For MoB2 (P6_3/mmc), we searched for the pressure that brings the mean nearest-neighbour distance to 1.9315 Å, allowing a deviation of 0.0010 Å, using PBE as implemented in CP2K 2026.2. Runs are available at 0, 4, 8 and 16 GPa and at no other settings.

At 0 GPa, the starting point, the result is 1.9395 Å. The value so far is too high. Since pressure usually brings the atoms closer together, the next run moved to 8 GPa, which gave 1.9239 Å. From a straight line through the last pair of results, the target should be reached near 4.1 GPa. The nearest setting available to us is 4 GPa, and it yields 1.9315 Å. That result lies within the tolerance, and no further runs were needed. The search took three runs in total.

For reference, every run discussed so far is collected below in the order it was made.

```
pressure (GPa)  mean nearest-neighbour distance (Å)
0                                            1.9395
8                                            1.9239
4                                            1.9315
```